### Crystals of four elements: finding a match for a target band gap

We're looking among 9 crystals of four elements for one with a band gap of 1.84 eV, to within 0.09 eV. We work through them one by one, using AM05 in VASP. For guidance, this is the known mean atomic mass of each candidate:

| candidate | mean atomic mass (u) |
|---|---|
| ZrTiPb2O6 (Amm2) | 65 |
| Zr2Nb3C2N3 (R3m) | 53 |
| RbYCdN2 (P-4m2) | 63 |
| HfSiGe2O8 (Cmmm) | 40 |
| Sr2TiSnO6 (P4/mmm) | 44 |
| RbSr3AsSe2 (P4/mmm) | 83 |
| ZrHf2GeO8 (Pmm2) | 54 |
| Na3Tl2Ag3Se4 (Cm) | 93 |
| Al2SiGeO7 (Cm) | 24 |

So to pick the next candidate, we lean on what earlier results show for crystals of four elements: those with a higher mean atomic mass mostly have a smaller band gap.

The first candidate is RbYCdN2, which gives 0.20 eV. This is too low. A crystal with a lower mean atomic mass is next. This is HfSiGe2O8, with a mean atomic mass of 40 u. It gives 2.20 eV. From a straight line through the last two results, the target sits at about 44 u in mean atomic mass. Nearest of the remaining candidates is Sr2TiSnO6 (44 u), which gives 1.85 eV. This one meets the target of 1.84 eV within the tolerance, which makes it the crystal we were after.